A target effective hole mass among crystals of space group Imm2

Here the search runs over 14 crystals of space group Imm2, seeking an effective hole mass of 1.492 mₑ within 0.060 mₑ. We compute one candidate at a time, with PBE in CP2K 2026.2. We take the structures as relaxed with PBEsol, a separate method from the one behind the tabulated values. The band gap of each candidate is known from earlier calculations and is listed below.

```
candidate,band gap (eV)
AlGa4In2P7,1.4
Hf2TiSiO8,2.3
SrSc2TiO6,2.8
TiSiGeSnO8,1.8
Al2In3P5,1.5
Sn2Pb4Bi2O13,0.9
BaSc2TiO6,2.8
ZrHfTiSiO8,2.3
Al3In2AsP4,1.5
BaSrCdO3,0.8
HfSiGeSnO8,1.9
SiGe2SnO8,1.6
YScAlN3,0.5
AlGaInP3,1.5
```

The choice is guided by what earlier results show for crystals of space group Imm2, namely that a larger band gap mostly comes with a larger effective hole mass.

For the first candidate, BaSc2TiO6, the calculation gives 1.714 mₑ. To bring the value down, we pick Hf2TiSiO8, whose band gap of 2.3 eV is smaller. This yields 1.782 mₑ. The result for Hf2TiSiO8 runs against the guide and away from the target, which shows that the band gap alone does not settle the matter. The search continues. To bring the value down, we pick HfSiGeSnO8, whose band gap of 1.9 eV is smaller. This yields 1.597 mₑ. Fitting a straight line to the last two results gives a band gap of about 1.7 eV for the target. The best match left is SiGe2SnO8, with 1.6 eV, and it gives 1.474 mₑ. The search is therefore over: this crystal meets the requirement.